## Determination of the biaxial strain in the (0001) plane at which AlInP2 (R3m) attains a prescribed band gap

The following question is considered: at which biaxial strain in the (0001) plane is a band gap of 1.60 eV obtained for AlInP2 (R3m), within 0.02 eV? It is answered by calculations with HSE06@PBE in GPAW 26.7.0. Relaxation of the crystal structures had been carried out with PBEsol before the present calculations were made. The settings open to calculation are restricted to -3.6, -2.4, -1.2 and 0 %.

At 0 %, the first run yields 2.06 eV.

The first run was made at the outermost setting available, and the value it gave lies above the target. Only settings on one side therefore remain, and the next run is made at −2.4 %, which gives 1.78 eV.

From a straight line through the two most recent results, the target is expected at about −3.9 %. At −3.6 %, the closest setting available, 1.59 eV is obtained.

The tolerance is thereby met, and no further runs are needed.